# A screen of tin vacancies for a chosen defect formation energy

The task: find, among 9 tin vacancies, one with a defect formation energy of 6.09 eV, to within 0.30 eV. Each candidate is calculated separately with MACE-MPA-0 in MACE 0.3.16. Here is the outward shift of the neighbours for each candidate, taken from earlier calculations.

```
candidate  crystal structure                                                               defect  mean outward shift of neighbours (Å)
CoCu2SnS4              I-42m                                         Sn vacancy, cell of 31 atoms                                  0.03
CdSnAsP                  R3m                                         Sn vacancy, cell of 27 atoms                                 -0.78
SnO2                P4_2/mnm  Sn vacancy, +3% biaxial strain in the (001) plane, cell of 23 atoms                                  0.11
Si7Sn                   Pmm2                                         Sn vacancy, cell of 31 atoms                                 -0.39
CaSn2Pb                 P2/m                           Sn vacancy (site 3 of 4), cell of 23 atoms                                 -0.03
Si3Ge4Sn                 R3m                                         Sn vacancy, cell of 31 atoms                                 -0.43
GeSnO4                  Cmmm                                         Sn vacancy, cell of 23 atoms                                  0.04
Ge7Sn                  P-43m                                         Sn vacancy, cell of 31 atoms                                 -0.48
Zn2SnO4               spinel                                         Sn vacancy, cell of 27 atoms                                  0.22
```

For tin vacancies, a larger outward shift of the neighbours mostly means a higher defect formation energy. We use this to choose the next candidate.

1. The search begins with the Sn vacancy in Zn2SnO4, which gives 8.31 eV.
2. This is too high. So the next crystal should have a smaller outward shift of the neighbours. We take the Sn vacancy in CoCu2SnS4, with outward shift of the neighbours 0.03 Å. It gives 1.84 eV.
3. From a straight line through the two most recent points, an outward shift of the neighbours of about 0.15 Å is expected to meet the target. Among those left, the Sn vacancy in SnO2 (0.11 Å) is nearest, and its result is 6.17 eV.

That matches the target. The search stops here.